Which of 11 crystals that contain cerium reaches a mean nearest-neighbour distance of 1.994 Å, within 0.030 Å? PBEsol calculations in GPAW 26.7.0 test one candidate at a time.

Already known for all candidates is the mean atomic mass:

| candidate | mean atomic mass (u) |
|---|---|
| CeTe (zinc blende) | 133.9 |
| CeAuSn (P6_3mc) | 151.9 |
| CeGa6Pd (P4/mmm) | 83.1 |
| BaNaCeNbO6 (F-43m) | 48.9 |
| CeAlSn (I4_1md) | 95.3 |
| La2CeIr9 (R3m) | 179.0 |
| CeCoO3 (R-3c) | 49.4 |
| CeYO3 (P3m1) | 55.4 |
| BaNaCeAsO6 (F-43m) | 47.1 |
| CeAlGe (I4_1md) | 79.9 |
| CeIr2P2 (P4/nmm) | 117.3 |

The choice is guided by earlier results for crystals that contain cerium: a higher mean atomic mass has mostly come with a larger mean nearest-neighbour distance.

1. The first candidate, CeIr2P2, gives 2.508 Å.
2. The result is too high. Next comes CeCoO3, whose mean atomic mass is lower (49.4 u). It gives 2.002 Å.

With this result the search has found its crystal, after two runs.